# Finding a crystal with a target density among crystals of three elements

Goal: find, among 16 crystals of three elements, one with a density of 3.30 g/cm³ (±0.20 g/cm³). Each candidate is calculated in turn with PBE+D3 in CP2K.

For all candidates the mean atomic mass is known already:

```
candidate,mean atomic mass (u)
ZnSn2O3 (P2_1/m),58.47
KNaTe (half-Heusler),63.23
LiSiGe (R3m),35.88
BPO4 (P3_121),17.63
BaCd3O4 (Pm-3m),67.32
GeCO4 (P2_1),24.77
GaInS3 (R3c),56.14
GaInP2 (Pmc2_1),61.62
Ca2HN (P-3m1),23.79
CdPbTe2 (P3m1),143.70
GaAlP2 (P4/mmm),39.66
La5SbN4 (C2/m),87.23
In2AsP (R3m),83.88
K2IBr (P4/mmm),71.25
SrAu2O4 (I4_1/a),77.94
CdZnS2 (P3m1),60.48
```

For crystals of three elements, previous calculations show mean atomic mass and density mostly rising together: a higher mean atomic mass, a higher density. The choice follows from that.

BaCd3O4 goes first and gives a density of 6.99 g/cm³.

Since the value is too high, the next candidate is BPO4, whose mean atomic mass is lower (17.63 u). Result: 3.00 g/cm³.

Joining the last two results by a straight line, the target falls at a mean atomic mass of about 21.37 u. Next is Ca2HN, at 23.79 u: 2.44 g/cm³.

That went against the rule of thumb: Ca2HN is further from the target, so more than the mean atomic mass matters. As the value fell short of the target, GaAlP2, whose mean atomic mass is higher at 39.66 u, was calculated next and gave 4.00 g/cm³.

A straight line through the last two results puts the target at a mean atomic mass of about 32.54 u. Closest among those left is LiSiGe (35.88 u), which gives 3.22 g/cm³.

So this one matches 3.30 g/cm³, and the search ends here.